## Solution: the thickness of a film with (0001) faces needed for a given mean nearest-neighbour distance of Ti (P6/mmm)

The task is to find the thickness of a film with (0001) faces at which Ti (P6/mmm) has a mean nearest-neighbour distance of 2.7571 Å, to within 0.0004 Å. The mean nearest-neighbour distance is calculated with MEAM in LAMMPS 22 Jul 2025. We are restricted to runs at 4.7, 7.5, 10.4 and 13.2 Å.

The search begins with a run at 10.4 Å, which gives 2.7466 Å. The value is below the target. With only one run, the direction is not yet known, so we try 13.2 Å as well and obtain 2.7408 Å.

The value moved away from the target. We therefore turn around and calculate at 7.5 Å, which gives 2.7559 Å. The result improved without reaching the target. Continuing in the same direction to 4.7 Å yields 2.7570 Å. Since this value lies within the tolerance, no further run is needed.